Task: find which of 9 crystals of space group P3m1 has an elastic constant C44 of 25 GPa, within 1 GPa. Elastic constant C44 calculated one candidate at a time with EAM in LAMMPS.

Mean nearest-neighbour distance for each candidate, from earlier calculations:

\begin{tabular}{lr}
\hline
candidate & mean nearest-neighbour distance (Å) \\
\hline
TiAlCu & 2.723 \\
TaFe8W3 & 2.501 \\
Ti2CuAg & 2.773 \\
Co11Pd3 & 2.511 \\
Ti2AlCu & 2.758 \\
CoNiCu & 2.496 \\
TiAlAg & 2.894 \\
AlCuPt2 & 2.651 \\
Co5Ni4Pt & 2.490 \\
\hline
\end{tabular}

Previous results for crystals of space group P3m1: larger mean nearest-neighbour distance, mostly lower elastic constant C44. Used to order the candidates.

Start with TaFe8W3: 87 GPa.

Too high, so the search moves to a larger mean nearest-neighbour distance. TiAlAg, with 2.894 Å, gives 16 GPa.

To bring the result up, Ti2AlCu is calculated next, with a smaller mean nearest-neighbour distance of 2.758 Å. It gives 25 GPa.

This is the crystal sought. Search closed.